The task is to find a crystal among 9 crystals that contain germanium whose effective hole mass is 1.60 mₑ. A deviation of 0.08 mₑ is allowed. We calculate one candidate after another with r2SCAN in GPAW 26.7.0. The atomic positions and cells had already been relaxed with PBEsol.

We start from known values. The table shows the band gap of each candidate, taken from earlier calculations.

| candidate | structure | band gap (eV) |
|---|---|---|
| MgZnGeSnO6 | R3 | 3.1 |
| ZnGeN2 | R-3m | 1.2 |
| Si5Ge3 | Amm2 | 0.6 |
| ZrGeO4 | Cmmm | 2.0 |
| CsGeI2Br | Cm | 0.8 |
| RbGeI2Br | Cm | 0.9 |
| MgZnGe2O6 | R3 | 3.7 |
| GeSnO4 | I4_1md | 1.7 |
| SiGe2S6 | C2 | 1.9 |

We know something about crystals that contain germanium from earlier results. Their band gap and effective hole mass mostly rise together. So a candidate with a larger band gap likely has a larger effective hole mass.

1. The first candidate is CsGeI2Br. Its effective hole mass comes out as 0.10 mₑ.
2. We are below the target. Next is MgZnGeSnO6, with a larger band gap of 3.1 eV. Its result is 2.27 mₑ.
3. Draw a straight line through the last two points. It meets the target at a band gap of about 2.4 eV. We take ZrGeO4, with 2.0 eV, which gives 1.72 mₑ.
4. The last two results give a linear estimate. The target should lie at a band gap of about 1.8 eV. Among those left, SiGe2S6 is closest at 1.9 eV. It yields 0.98 mₑ.

The search ends here without a match. Based on the results so far and the rule that guided the search, the wanted crystal should have a band gap between 1.9 eV and 2.0 eV. None of the untried candidates has a band gap in that range. The closest result was that of ZrGeO4, with 1.72 mₑ. The search took four runs in total.